The task was to find the shear strain between [100] and [010] that brought the mean nearest-neighbour distance of TiMo7 (P2/m) to 2.6858 Å, within 0.0020 Å. Calculations were done with PET-OMAD-S in UPET. The search was limited to the settings for which runs were possible, namely 0, +1.8, +3.6 and +5.4 %.

The first run, at 0 %, gave 2.6928 Å.

Because the first run, at an extreme setting, already gave a value that was too high, the search could only move in one direction. +3.6 % came next and gave 2.6744 Å.

A straight line through the last two runs reached the target at about +1.4 %. The nearest available setting was +1.8 %, which gave 2.6870 Å.

This was within the tolerance, and the search ended after three runs.

The table below lists all runs described above, in the order in which they were made.

| strain (%) | mean nearest-neighbour distance (Å) |
|---|---|
| 0 | 2.6928 |
| 3.6 | 2.6744 |
| 1.8 | 2.6870 |